### Screening crystals that contain nitrogen for a target bulk modulus

Among 12 crystals that contain nitrogen, we look for one whose bulk modulus equals 65 GPa, within 7 GPa, calculating one candidate after another with MACE-MPA-0 in MACE. Earlier calculations give the formation energy of each candidate, as listed below.

| candidate | formation energy (eV/atom) |
|---|---|
| HfTi2N3 (P2/m) | −1.7753 |
| Zr4HfN5 (C2/m) | −1.7640 |
| HfTi2CrN4 (Pmmm) | −1.4433 |
| HgSiSbN (P3m1) | 0.3423 |
| Hf2CrN3 (C2/c) | −1.3307 |
| Hf2SiN4 (spinel) | −1.3566 |
| Zr4HfTiN6 (Pm) | −1.7425 |
| TaNb4N5 (I4/mmm) | −0.9555 |
| TiMoN (I4_1md) | −0.8823 |
| Al4AsP2N (R3m) | −0.5601 |
| ZrHfTiN3 (C2/c) | −1.7515 |
| HfN (rock salt) | −1.8166 |

Among crystals that contain nitrogen, a higher formation energy mostly goes with a lower bulk modulus, according to earlier results. The search uses this to choose among the candidates.

First, we calculate TiMoN and obtain 235 GPa. Since the value is too high, the next choice is HgSiSbN, with a higher formation energy of 0.3423 eV/atom. The calculation returns 64 GPa. This meets the target of 65 GPa, and the search stops after two runs.